**Finding the strain along [010] under uniaxial stress at which ScAl2GaN4 (Pm) reaches a target minimum direct gap**

To determine at which strain along [010] under uniaxial stress the minimum direct gap of ScAl2GaN4 (Pm) comes to 4.42 eV (within 0.01 eV), we performed a series of HSE06 calculations with VASP 6.6.1. The geometries were taken from earlier relaxations performed with PBEsol. Runs can be carried out only at 0, +0.75, +1.5 and +2.25 %, with no intermediate settings.

We began at 0 %, which yields 4.54 eV. With the first run placed at one end of the range of settings and its result too high, all remaining candidates lie on a single side. Among them, +0.75 % comes next, and it gives 4.48 eV. The linear estimate based on the last two runs is about +1.50 %, and the closest setting that can be used, +1.5 %, gives 4.42 eV. The value is within the tolerance, which ends the search.